### Search among crystals that contain vanadium for a given bulk modulus

With PET-OMat-S in UPET 0.3.1, 12 crystals that contain vanadium are calculated one at a time until a bulk modulus within 7.0 GPa of 142.7 GPa is found.

The candidates and their formation energy, as obtained in earlier calculations, are set out below.

```
candidate  structure  formation energy (eV/atom)
ZrVWC2           R3m                       -0.41
ZrVMnOs        F-43m                       -0.24
VW2MoSi8        Cmmm                       -0.40
NbV2Zn          Ama2                        0.06
TaVCN           P3m1                       -0.73
VNiSiGe       Pmn2_1                       -0.17
VWN2          P4/mmm                       -0.45
Ta6VSiC4       P-6m2                       -0.49
V2SiGe3         Amm2                       -0.15
VMn5Co4       P4/mmm                       -0.07
HfTi2VN4        P2/m                       -1.57
NbVW2Si5          Cm                       -0.26
```

For crystals that contain vanadium, previous results show that the bulk modulus is mostly lower where the formation energy is higher. The next candidate is chosen with this in mind.

The search starts with NbVW2Si5, which gives 194.2 GPa.

The result exceeds the target. The next candidate therefore has a higher formation energy: NbV2Zn (0.06 eV/atom), which gives 145.8 GPa.

That identifies the crystal in question, and the search stops here.